The pressure at which SiGe7 (Cm) reaches the wanted band gap

To find the pressure at which SiGe7 (Cm) has a band gap of 0.19 eV (within 0.01 eV), I did a series of r2SCAN runs with VASP 6.6.1. I should mention that I'm limited to 0, 1, 2 and 4 GPa, and runs at any other setting aren't possible.

To begin with I did a run at 1 GPa and got 0.23 eV. That is above the target. To see which way the value moves, a second run was needed, and at 0 GPa it gave 0.19 eV. That falls within the tolerance, so no further runs were needed.